The question is which of 11 crystals of space group Fd-3m that contain oxygen reaches a band gap of 1.657 eV, to within 0.100 eV. Each candidate is calculated in turn using PBE in CP2K. All structures used here had first been relaxed with r2SCAN. For every candidate, the mean atomic mass is known beforehand, as shown below.

| candidate | mean atomic mass (u) |
|---|---|
| Y2Pb2O7 | 64.02 |
| Sn2Bi2O7 | 69.76 |
| Pb2P2O7 | 53.49 |
| TaAgO3 | 67.36 |
| Sn2Sb2O7 | 53.90 |
| Y2Zr2O7 | 42.93 |
| Pb2Bi2O7 | 85.85 |
| Pb2Sb2O7 | 69.99 |
| Y2Si2O7 | 31.45 |
| SnO2 | 50.24 |
| Pb2As2O7 | 61.48 |

The next candidate was chosen using a trend from earlier results for crystals of space group Fd-3m that contain oxygen: a higher mean atomic mass mostly goes with a smaller band gap.

Starting with Pb2P2O7, the calculated band gap is 0.000 eV. The value lies below the target. The next candidate, Y2Zr2O7, has a lower mean atomic mass of 42.93 u and gives 2.907 eV. A linear estimate from the last two results points to a mean atomic mass of about 47.47 u. The closest remaining candidate is SnO2, with 50.24 u, which gives 1.617 eV. The search stopped here, since this crystal gives the required value within the tolerance.